I am looking for a crystal among 10 crystals of four elements whose band gap is 2.9 eV, within 0.2 eV. Each candidate is calculated in turn with PBE in GPAW 26.7.0.

Earlier calculations provide the formation energy for all candidates, listed here.

| candidate | structure | formation energy (eV/atom) |
|---|---|---|
| Sr2ZrRuO6 | Pmna | -2.5221 |
| Sr2TaBiO6 | Pmm2 | -2.4022 |
| ZrHf2SnO8 | Amm2 | -2.9268 |
| Mg2ZrSiO6 | R3 | -2.8311 |
| NaAgHI | P4mm | -0.0791 |
| Cs4SnPI3 | P-6m2 | -1.0635 |
| Ba2WMoO8 | I-4 | -2.6163 |
| HfTa2W4N7 | C2/m | -0.4944 |
| InTlAsP | Pmm2 | -0.0514 |
| Si3Ge3PbC | R3m | 0.3943 |

For crystals of four elements, those whose formation energy is higher have mostly had a band gap that is smaller, according to earlier results. That guides which candidate comes next.

I start with Si3Ge3PbC, which gives 0.0 eV. Below target. The next choice is Cs4SnPI3, with a lower formation energy of -1.0635 eV/atom, giving 0.0 eV. Since the value is too low, a lower formation energy is needed. ZrHf2SnO8 has -2.9268 eV/atom and gives 3.0 eV. With this, the crystal that meets the target of 2.9 eV is found, and the search ends.